For MgZnO2 (R3m), we searched for the pressure yielding a density of 4.27 g/cm³ within 0.01 g/cm³, with each run calculated at the rigid-ion Morse level in LAMMPS. Runs can be carried out only at 0, 2, 4 and 8 GPa, with no intermediate settings.

At 4 GPa, the initial run returns 4.37 g/cm³. With the current value too high, the choice of the next setting follows from the fact that pressure raises the density. Accordingly, 2 GPa is calculated next and yields 4.31 g/cm³. A straight line through the last two runs reaches the target at about 0.7 GPa. The nearest available setting is 0 GPa, which gives 4.25 g/cm³. Between the neighbouring settings 0 GPa and 2 GPa, the result passes through the target of 4.27 g/cm³, yet neither of them lies within the tolerance. The setting 0 GPa comes closest, giving 4.25 g/cm³, and a straight line between the two results reaches the target at about 0.7 GPa.